## The band gap of crystals that contain sulfur: a targeted screening

This search looks among 13 crystals that contain sulfur for one whose band gap is 0.62 eV within 0.10 eV, calculating candidates one by one with PBEsol in CP2K 2026.2. Before these calculations, the structures had been relaxed with r2SCAN+D3(BJ).

For each candidate, the mean atomic mass is already available, as shown in the following table.

| candidate | mean atomic mass (u) |
|---|---|
| NbSbS4 (Cm) | 57.2 |
| NbReSe2S2 (P-6m2) | 83.5 |
| HfTi4Se7S3 (P3m1) | 67.9 |
| PtSnS4 (P3m1) | 73.7 |
| AlPS4 (I222) | 31.0 |
| CS2 (R-3c) | 25.4 |
| NbMoSe2S2 (P-6m2) | 68.5 |
| NbPS4 (Cm) | 42.0 |
| CS2 (Pnma) | 25.4 |
| CSO (R3m) | 20.0 |
| NbPtSe2S2 (P-6m2) | 85.0 |
| H3C4S2NO (P-1) | 13.2 |
| CS2 (rutile) | 25.4 |

The choice of candidates was guided by earlier results for crystals that contain sulfur, in which a higher mean atomic mass mostly came with a smaller band gap.

Starting with CS2 (rutile), the calculated band gap is 2.84 eV. The value exceeds the target, so the next candidate has a higher mean atomic mass. This is HfTi4Se7S3, with 67.9 u, and it gives 0.00 eV. Following a linear estimate of about 58.6 u for the mean atomic mass, we choose NbSbS4, the closest remaining candidate at 57.2 u, and obtain 0.00 eV. To raise the result, we choose a crystal with a lower mean atomic mass, NbPS4 at 42.0 u, which gives 0.58 eV. The search thus ends with this crystal as the one that was sought.